**Finding a crystal with a chosen Debye temperature among crystals of two elements**

Target: a Debye temperature of 289.2 K, within 10.0 K. Candidates: 12 crystals of two elements. I calculate them one by one with PET-OMAD-S, in UPET. The mean atomic mass is known in advance for all candidates:

```
candidate	mean atomic mass (u)
TiAs (rock salt)	61
Ge5C3 (P-43m)	50
CoSb3 (Im-3)	106
OsS2 (Pnnm)	85
Si9Sn (Imm2)	37
WSi (WC type)	106
NbMo (Imm2)	94
Ta2Mo (CdI2 type)	153
RuAs4 (P-1)	80
CdTe (rock salt)	120
Pt3Pb (Cu3Au type)	198
ZnPt (P4/mmm)	130
```

Among crystals of two elements, a higher mean atomic mass has mostly gone with a lower Debye temperature in earlier results. This guides my choice.

I start with WSi. Its Debye temperature comes out at 384.0 K. The result is above the target, so the next pick has a higher mean atomic mass. That is Ta2Mo, with 153 u, and it gives 262.5 K. The last two results, joined by a straight line, point to a mean atomic mass of about 143 u. I pick ZnPt, at 130 u, and get 289.0 K. So this is the one, and I stop here.